Biaxial strain in the (001) plane as a handle on the density of CuO (P4_2/mmc)

The question here is which biaxial strain in the (001) plane brings the density of CuO (P4_2/mmc) to 6.27 g/cm³, with a tolerance of 0.02 g/cm³. The runs were done with CHGNet 0.3.0 in the chgnet package. Runs are possible only at the following settings: -4.5, -3, -1.5 and 0 %.

The first run, at −1.5 %, gives 6.05 g/cm³.

The current result is too low. We know that stretching a crystal usually lowers its density, so we move to −4.5 %, and the value there is 6.28 g/cm³. That is within the tolerance, which ends the search after two runs.